The biaxial strain in the (0001) plane is varied until the calculated density of ZnCdO2 (R3m) comes within 0.010 g/cm³ of 5.963 g/cm³. All runs use PBE in VASP. No settings other than -1, 0, +1 and +2 % are accessible to calculation.

The first run, at +2 %, gives 5.827 g/cm³. At this stage the result was too low. It is known that stretching a crystal usually lowers its density. Accordingly, the search moved to 0 %, where the calculated value was 5.963 g/cm³. As this is within the tolerance of the target value, no further runs were made. The search required two runs.